## Finding the pressure that gives LaLuAl2O6 (P4/mmm) its wanted lattice parameter c

Calculations with PET-OMAD-S+D3(BJ) in UPET 0.3.1 tell us at which pressure the lattice parameter c of LaLuAl2O6 (P4/mmm) equals 3.681 Å within 0.003 Å. Only the settings 0, 2, 4 and 6 GPa are available for a run, and the search stays within them.

The first run, at 4 GPa, gives 3.673 Å.

At this point the value is too low. The next run uses 0 GPa, because pressure usually shortens the lattice parameters, and it gives 3.698 Å.

A linear estimate from the last two runs puts the target near 2.7 GPa. We run the nearest available setting, 2 GPa, and obtain 3.686 Å.

Since 3.681 Å falls between the results of the adjacent settings 2 GPa and 4 GPa, and both lie outside the tolerance, no setting succeeds. The nearest is 2 GPa with 3.686 Å. A linear estimate puts the target at roughly 2.8 GPa.